The search covers 8 lead vacancies in crystals that contain sulfur. The target is a defect formation energy of 1.622 eV with a tolerance of 0.050 eV, and each candidate is calculated singly with PBE in VASP. The maximum shift of a host atom of every candidate is known from earlier calculations. The following table collects these values.

| candidate | crystal structure | defect | max. shift of a host atom (Å) |
|---|---|---|---|
| TiPbSO2 | P4mm | Pb vacancy, cell of 29 atoms | 0.2 |
| PbS | I4/mmm | Pb vacancy, +2.25% biaxial strain in the (001) plane, cell of 31 atoms | 0.1 |
| Sn2Pb3SeS4 | Cm | Pb vacancy (site 3 of 3), cell of 29 atoms | 0.3 |
| MgPb2SeS2 | Immm | Pb vacancy, cell of 29 atoms | 0.2 |
| SnPb4Se3S2 | R-3m | Pb vacancy (site 2 of 2), cell of 29 atoms | 0.3 |
| SnPb2SeS2 | P3m1 | Pb vacancy (next to 6 S), +1% biaxial strain in the (0001) plane, cell of 23 atoms | 0.4 |
| CdPb5TeS5 | Cm | Pb vacancy (site 3 of 5), cell of 23 atoms | 0.2 |
| Pb3TeSeS | P3m1 | Pb vacancy (next to 3 S and 3 Se), cell of 23 atoms | 0.3 |

Earlier work on lead vacancies in crystals that contain sulfur links the maximum shift of a host atom to the defect formation energy inversely. Where the maximum shift of a host atom is larger, the defect formation energy mostly falls. This guides the selection. The Pb vacancy in MgPb2SeS2 is calculated first. The result is 1.925 eV. Too high a value calls for a larger maximum shift of a host atom. The candidate the Pb vacancy in Sn2Pb3SeS4, with 0.3 Å, is calculated next and gives 1.613 eV. This is the crystal that was looked for. No further candidate needs to be examined.